Finding a wanted effective hole mass among crystals of space group I-4m2

We search 8 crystals of space group I-4m2 for one with an effective hole mass of 3.487 mₑ, within 0.100 mₑ. Each candidate is calculated in turn with revPBE in GPAW. Before these calculations, all structures had been relaxed with PBEsol. From earlier calculations, the candidates have the following minimum direct gaps.

```
candidate  minimum direct gap (eV)
Zr2TiSiO8                     3.51
Hf2TiSiO8                     3.70
Zn2CdS3                       1.80
Zn2HgTe3                      0.60
BaCaCu4O4                     1.70
Mg2HgTe3                      1.16
Zn2HgS3                       1.13
TiSiSn2O8                     2.08
```

Among crystals of space group I-4m2, a larger minimum direct gap has in earlier results mostly gone with a larger effective hole mass, and we use this to pick the next candidate.

1. First we calculate TiSiSn2O8 and obtain 4.097 mₑ.
2. Too high, so we pick a smaller minimum direct gap. For BaCaCu4O4, with 1.70 eV, we get 3.524 mₑ.

The search ends here, since this crystal is the one sought.